### What pressure gives CsCu2Br3 (Cmcm) the wanted mean nearest-neighbour distance

I search for the pressure that gives CsCu2Br3 (Cmcm) a mean nearest-neighbour distance of 2.5875 Å (tolerance 0.0010 Å), calculating with PBEsol in VASP. My calculations are restricted to 0, 1, 2 and 3 GPa, so the answer has to come from those runs.

Starting point: 2 GPa, giving 2.6010 Å. Pressure usually brings the atoms closer together. With the current value too high, that points me to 3 GPa, and the run there gives 2.5875 Å. Close enough to 2.5875 Å. I stop the search after two runs.